## Finding a crystal with a chosen refractive index among crystals that contain carbon

Among 11 crystals that contain carbon, one with a refractive index of 2.325 (tolerance 0.040) is sought. Each candidate is calculated separately, PBEsol in VASP 6.6.1.

Each candidate's minimum direct gap is already known from earlier calculations, as listed below.

```
candidate        minimum direct gap (eV)
CaC2 (C2/m)                        2.578
Si7SnC8 (F-43m)                    1.346
Cs2PdC2 (P-3m1)                    1.692
MgCO3 (R-3c)                       5.579
BaC2 (I4/mmm)                      2.120
CO2 (I-42d)                        7.993
ZnCdC2O6 (R-3)                     4.036
CdCO3 (R-3c)                       3.694
K2PdC2 (P-3m1)                     1.351
Rb2PdC2 (P-3m1)                    1.491
Si7GeC8 (F-43m)                    1.329
```

Among crystals that contain carbon, a larger minimum direct gap has mostly gone with a lower refractive index in earlier results. The search uses this to pick candidates.

1. First candidate: CO2, refractive index 1.796.
2. Too low. MgCO3, whose minimum direct gap is 5.579 eV, is smaller in minimum direct gap and gives 1.668.
3. The rule of thumb fails for MgCO3: its result moved away from the target. So minimum direct gap is not the only factor. The search goes on. To bring the value up, Cs2PdC2 is chosen for its smaller minimum direct gap (1.692 eV). Result: 2.337.

This crystal matches the target within the tolerance, which ends the search after three runs.